The question is which of 12 crystals that contain germanium has a bulk modulus of 113.53 GPa, within 7.00 GPa. I calculated the bulk modulus with PET-OMat-S+D3(BJ) in UPET, one candidate at a time.

From earlier calculations we already know the volume per atom of every candidate:

| candidate | structure | volume per atom (Å³) |
|---|---|---|
| Ge3N4 | P6_3/m | 12.5 |
| Ge2SiN4 | P2_1/m | 11.8 |
| SiGeSn4C4 | I-4 | 16.5 |
| Cs3LiGe4 | Pnma | 34.4 |
| GeSnBi4Te8 | Cm | 32.5 |
| Cs2GePbI6 | Fm-3m | 45.4 |
| Si3GeSn2C4 | P1 | 14.0 |
| SrAlGeH | P3m1 | 18.8 |
| HfGe5N8 | R-3m | 10.6 |
| SiGe3Sn2N8 | Pm | 13.3 |
| GeSeS | P1 | 24.5 |
| SrScGeH | P-6m2 | 20.2 |

What helps here is that, in earlier results for crystals that contain germanium, a larger volume per atom has mostly come with a lower bulk modulus. So the volume per atom can guide which one to check.

Cs2GePbI6 comes first, at 19.75 GPa. Too low. Moving to a smaller volume per atom, the next candidate is GeSnBi4Te8 (32.5 Å³), which gives 42.53 GPa. That's below the target. Next is SrScGeH, whose volume per atom is smaller at 20.2 Å³, and it gives 54.08 GPa. That's too low, so next is a crystal with a smaller volume per atom: HfGe5N8, at 10.6 Å³. It gives 205.69 GPa. A straight-line fit to the last two points suggests a volume per atom of about 16.4 Å³. That makes SiGeSn4C4 (16.5 Å³) the best remaining pick, and it comes out at 112.62 GPa. This one meets the target of 113.53 GPa, so the search ends here after five runs.